**Setting the volume per atom of SiO2 (rutile) by pressure**

The task is to determine the pressure that brings the volume per atom of SiO2 (rutile) to 7.59 Å³ within 0.03 Å³. All runs use PBEsol in Quantum ESPRESSO. Only the settings 0, 4, 8 and 16 GPa can be run.

Run 1 at 0 GPa: 7.86 Å³. Status: too high. Because pressure lowers the volume per atom, the search moves to 8 GPa, which yields 7.66 Å³.

The last step went in the right direction but not far enough. The next run is at 16 GPa, further on. It gives 7.49 Å³. The results for the adjacent settings 8 GPa and 16 GPa enclose 7.59 Å³, yet each lies outside the tolerance. The closest result belongs to 8 GPa and amounts to 7.66 Å³. Joining the two results by a straight line gives an estimate of about 11.3 GPa for the target.